**Finding the biaxial strain in the (110) plane that gives Cu2ZnSnSe4 (I-42m) a chosen strain normal to the plane**

Using r2SCAN in the unnamed code, we look for the biaxial strain in the (110) plane that brings the strain normal to the plane of Cu2ZnSnSe4 (I-42m) to -0.8 %, with a tolerance of 0.2 %. The available settings are limited to -2, -1, +1 and +2 %.

The first calculation is done at -2 %. It comes out at 1.7 %. Our current value is too high, and a crystal that is stretched in a plane usually gets thinner across it. The search therefore moves to +1 %, which gives -0.8 %. This is close enough to the target, and no further runs are needed.